The target is a refractive index of 2.76 for SiC (wurtzite), within 0.02. The setting to vary is the share of Si replaced by Sn. Each run uses PBEsol in VASP. The available settings are 0, 16.7, 66.7 and 83.3 %, and no others.

First run: 0 %. Result: 2.68. The first run sat at an end of the range. Its value was too low. So only the settings on one side are left. We try 16.7 % next and get 2.77. 2.77 at 16.7 % meets the target. Done after two runs. Between the runs, the value would be exactly 2.76 at about 14.8 %.